### Search for the biaxial strain in the (0001) plane that gives NbSiC2 (P3m1) a target strain normal to the plane

Target: a strain normal to the plane of -0.53 % for NbSiC2 (P3m1), within 0.10 %, reached by adjusting the biaxial strain in the (0001) plane. Each run is a PET-OMat-S calculation in UPET. Runs can be performed at the following settings only: -1.6, -0.8, +0.8 and +1.6 %.

The search begins at +1.6 %, which gives -1.07 %. The value so far is too low. Since a crystal that is stretched in a plane usually gets thinner across it, +0.8 % was run next. It gave -0.54 %. The target is reached within the tolerance, and the search is stopped.